The target is a density of 4.90 g/cm³ for Si3GeO8 (C2/m), with a tolerance of 0.01 g/cm³. The setting varied is the biaxial strain in the (010) plane. Each run uses PET-MAD-S 1.6 in UPET. Runs were possible only at the settings -1, 0, +1 and +2 %.

At 0 %, the calculation yields 4.83 g/cm³.

The result so far is too low. It is known that stretching a crystal usually lowers its density. The next run therefore uses -1 %. It gives 4.90 g/cm³.

This value meets the target of 4.90 g/cm³ within the tolerance. The search is complete.